Picking from films with (10-10) faces that contain titanium a crystal with the right density of states near the Fermi level

Among 12 films with (10-10) faces that contain titanium, the aim was to find one whose density of states near the Fermi level is 1.45 states/eV per atom, give or take 0.05 states/eV per atom. Each candidate was calculated in turn with PBEsol, using GPAW 26.7.0. Earlier calculations already give us the mean nearest-neighbour distance for every candidate, listed here:

| candidate | crystal structure | film | mean nearest-neighbour distance (Å) |
|---|---|---|---|
| Ti(10-10) | hcp | 15.1 Å | 2.81 |
| TiTaC2(10-10) | R-3m | 4.5 Å | 2.03 |
| Ti2Ga(10-10) | P6_3/mmc | 11.6 Å | 2.60 |
| TiTa2C3(10-10) | P-3m1 | 8.1 Å | 2.06 |
| Ti3Al(10-10) | – | 10 Å, Al at the surface | 2.79 |
| Hf2TiN3(10-10) | P-3m1 | 10.8 Å | 2.10 |
| Ti3Ta(10-10) | – | 10 Å, Ta at the surface | 2.75 |
| Ti2CO(10-10) | R-3m | 3.5 Å | 1.98 |
| Ti3Nb(10-10) | – | 10 Å, Nb at the surface | 2.73 |
| LiTiS2(10-10) | P-3m1 | 14.7 Å | 2.42 |
| Ti3Be2Ga(10-10) | P-3m1 | 11.0 Å | 2.47 |
| Ti2NbAl3(10-10) | P-3m1 | 15.6 Å | 2.66 |

Among films with (10-10) faces that contain titanium, a larger mean nearest-neighbour distance usually goes with a higher density of states near the Fermi level, at least in earlier results. That steered which candidates I picked. For TiTa2C3(10-10), the first candidate, the density of states near the Fermi level came out as 0.38 states/eV per atom. With the result too low, I turned to Ti3Al(10-10), which has a larger mean nearest-neighbour distance (2.79 Å), and obtained 1.27 states/eV per atom. Being below the target, this pointed towards a larger mean nearest-neighbour distance, so I took Ti(10-10) next, with a mean nearest-neighbour distance of 2.81 Å, and got 1.42 states/eV per atom. So this is the crystal in question, and the search ended after three runs.